For Ti2SnC (P6_3/mmc), the aim is a mean nearest-neighbour distance of 2.333 Å within 0.002 Å, reached by varying the shear strain between [0001] and [1-100]. The runs use PET-MAD-S 1.6 in UPET. Runs can be carried out at 0, +2.25, +4.5 and +6.75 %, and at no other setting.

The search begins at 0 %, where the result is 2.348 Å.

The value from the first run, made at the end of the available range, is too high. The search accordingly moves to the settings that remain on one side, beginning with +4.5 %, which gives 2.317 Å.

A linear estimate from the last two results places the target near +2.2 %. The closest setting available, +2.25 %, yields 2.332 Å.

The setting +2.25 % satisfies the target, giving 2.332 Å. In total, three runs were made.